## A search of lead-doped crystals for a target substitution energy

Here we search 11 lead-doped crystals for one with a substitution energy of 1.4 eV, accepting a deviation of 0.2 eV. The calculations, made one candidate at a time, use PBEsol in VASP. Before we begin, it is helpful to see the distance to the site's neighbours of each candidate. The values in the table come from earlier calculations.

```
candidate    crystal structure                                                              defect  mean distance to neighbours (Å)
ScGaIn2O6                   R3                                          Pb-doped, cell of 40 atoms                           2.2807
Al3In3AsP5                P3m1                                          Pb-doped, cell of 48 atoms                           2.6880
BiFeO3                     R3c                                          Pb-doped, cell of 30 atoms                           2.5333
Al2Ga3Sb5                  R3m                                          Pb-doped, cell of 30 atoms                           2.9249
MgNi2Sb                Heusler                                          Pb-doped, cell of 32 atoms                           2.7288
MgVCrO4                   Imma                                          Pb-doped, cell of 28 atoms                           2.3287
AlIn3PN3                  P3m1                                          Pb-doped, cell of 32 atoms                           2.2938
Al3Ga2InN6                P3m1                                          Pb-doped, cell of 36 atoms                           2.2911
Ti2Nb2CN3               I4/mmm                                          Pb-doped, cell of 32 atoms                           2.2738
Al                    P6_3/mmc  Pb-doped, +2% biaxial strain in the (0001) plane, cell of 36 atoms                           2.9860
Ti3Co3SiGe2                P-6                                          Pb-doped, cell of 27 atoms                           2.6653
```

To choose among the candidates, we can draw on earlier results for lead-doped crystals. In these, crystals with a larger distance to the site's neighbours mostly have a lower substitution energy.

A first calculation is made for Pb-doped Ti3Co3SiGe2. The result is 2.3 eV. Because this is too high, the next run is for Pb-doped MgNi2Sb, a crystal with a larger distance to the site's neighbours (2.7288 Å). It yields 0.8 eV. Assuming a straight line through the two most recent points, the target should correspond to a distance to the site's neighbours of about 2.7034 Å. We therefore calculate Pb-doped Al3In3AsP5, whose distance to the site's neighbours of 2.6880 Å is closest, and obtain 1.4 eV. Its value matches the target of 1.4 eV within the tolerance, so this crystal is the one we sought.